The aim is to identify, among 11 crystals that contain aluminium, a crystal whose minimum direct gap is 0.747 eV to within 0.100 eV. Candidates are calculated one after another with PBE using CP2K 2026.2. Structural relaxation was carried out separately, with PBEsol, before the properties were computed.

The candidates and their known mean atomic mass are as follows.

```
candidate          mean atomic mass (u)
LaYAl2S6 (R32)                       47
InAlSb2 (R3m)                        96
Sc2AlGaO6 (P-6m2)                    28
YAlIn2N4 (Pm)                        50
AlBiO4 (P3_121)                      50
Al3As2N (I-4m2)                      41
Al2AsP (R3m)                         40
Ga3AlAs4 (P-4m2)                     67
AlGaB2N4 (P3m1)                      22
LaYAl2O6 (R32)                       38
V3Al3N8 (Pm)                         25
```

The choice of candidate is guided by earlier results for crystals that contain aluminium: where the mean atomic mass is higher, the minimum direct gap is mostly smaller.

1. Calculated first, YAlIn2N4 has a minimum direct gap of 1.055 eV.
2. As the result exceeds the target, the next candidate should have a higher mean atomic mass. Ga3AlAs4, with 67 u, yields 0.691 eV.

The search therefore ends with this crystal, having required two runs in total.